Among 16 films that contain iron, a crystal with a net spin moment per atom of 1.4 μB, within 0.1 μB, is sought. Calculations with PBE in the unnamed code are carried out for one candidate after another.

Earlier calculations provide the density of states near the Fermi level of every candidate. The values are shown below.

| candidate | crystal structure | film | DOS within 0.2 eV of the Fermi level (states/eV per atom) |
|---|---|---|---|
| HfFe2Ni2As2(001) | – | 8 Å, Fe at the surface | 1.012 |
| Fe4Ni(110) | I4/m | 9.0 Å | 1.131 |
| ZrTiFe2H2(010) | Amm2 | 9.0 Å | 0.580 |
| Fe3CoPd(0001) | – | 8 Å, Pd at the surface | 0.979 |
| FeCoB2(010) | P2_1/m | 7.5 Å | 0.607 |
| Al2Fe3Ni5(101) | – | 10 Å, Al at the surface | 0.669 |
| Fe3Co(010) | – | 8 Å, Co at the surface | 0.882 |
| FeCoPd2(110) | Pmmm | 8.8 Å | 0.940 |
| FeMoAs2(100) | Pmn2_1 | 5.0 Å | 0.582 |
| FeNi(100) | C2/m | 4.1 Å | 1.167 |
| Fe3CoNiPt(010) | Amm2 | 3.7 Å | 1.225 |
| FePd3(110) | Pmmm | 8.9 Å | 0.827 |
| Mn3Fe3Ge8Pb4(100) | – | 9 Å, Pb at the surface | 0.764 |
| FeNiB2(100) | I-4m2 | 7.4 Å | 0.573 |
| Fe7Co2C3(100) | – | 8 Å, Co at the surface | 0.896 |
| Fe3CoNi2(110) | Pmmm | 4.1 Å | 0.948 |

The choice was guided by earlier results for films that contain iron, in which the net spin moment per atom is mostly larger where the density of states near the Fermi level is higher. The calculation for the first candidate, FeCoB2(010), yields 0.3 μB. A crystal with a higher density of states near the Fermi level is required, as the last value is too low. Fe7Co2C3(100), whose density of states near the Fermi level is 0.896 states/eV per atom, yields 1.4 μB. The target of 1.4 μB is matched within the tolerance by this crystal, and the search was closed after two runs.